Question: which biaxial strain in the (001) plane brings the density of Si2As3PO14 (P1) to 4.161 g/cm³, within 0.010 g/cm³? Method: PBEsol in VASP 6.6.1. Calculations can be run at -2, -1, 0, +1 and +2 % and at no other settings.

First run: 4.326 g/cm³ at -1 %.

So far the result is too high. Since stretching a crystal usually lowers its density, the search moves to +1 %. The value there is 4.213 g/cm³.

A straight line through the last two runs reaches the target at about +1.9 %. The nearest available setting is +2 %. It gives 4.157 g/cm³.

The search ends here, after three runs. The result is within the tolerance.